# Which of the crystals of two elements has the wanted linear thermal expansion coefficient at 300 K

The task is to find, among 9 crystals of two elements, one with a linear thermal expansion coefficient at 300 K of 4.7 ×10⁻⁶/K, within 0.7 ×10⁻⁶/K. Candidates are calculated one by one with r2SCAN in VASP. We start from earlier calculations of the shear modulus. The table gives it for every candidate.

```
candidate       shear modulus (GPa)
V2In (I4/mmm)                    92
GaSb (R-3m)                      32
OsRe (Pmma)                     248
SiC (P6_3mc)                    204
NbMo (Cmmm)                      71
TiN (P6_3/mmc)                  106
Si7Ge (Amm2)                     68
Mg2Ge (Pnma)                     29
Mg2Ge (P4/nmm)                   34
```

For crystals of two elements, shear modulus and linear thermal expansion coefficient at 300 K mostly move in opposite directions in earlier results. A higher shear modulus thus points to a smaller linear thermal expansion coefficient at 300 K. This rule is limited to crystals of two elements. First comes NbMo. The calculated linear thermal expansion coefficient at 300 K is 5.8 ×10⁻⁶/K. Above target. We move to a higher shear modulus and calculate V2In, at 92 GPa. This gives 8.6 ×10⁻⁶/K. Contrary to the rule of thumb, V2In moved the result away from the target. The shear modulus does not account for everything. More candidates follow. Since the result is too high, the next choice is TiN, with a higher shear modulus of 106 GPa. The calculation gives 5.0 ×10⁻⁶/K. TiN gives 5.0 ×10⁻⁶/K and meets the target. The search needed three runs.